# Finding the biaxial strain in the (0001) plane that gives AlAuAsI (R3m) a target mean nearest-neighbour distance

We want the mean nearest-neighbour distance of AlAuAsI (R3m) to come to 2.4807 Å, give or take 0.0007 Å, and we look for the biaxial strain in the (0001) plane that does this. Each run is a PET-MAD-S 1.6 calculation in UPET. Only -0.8, 0, +0.8 and +1.6 % can be chosen as settings for a run.

Our first calculation is at 0 %. It gives 2.4848 Å. The current value is too high, and since stretching a crystal usually moves its atoms apart, we choose −0.8 % for the next run. It yields 2.4803 Å. Since this lies within the tolerance, we stop here.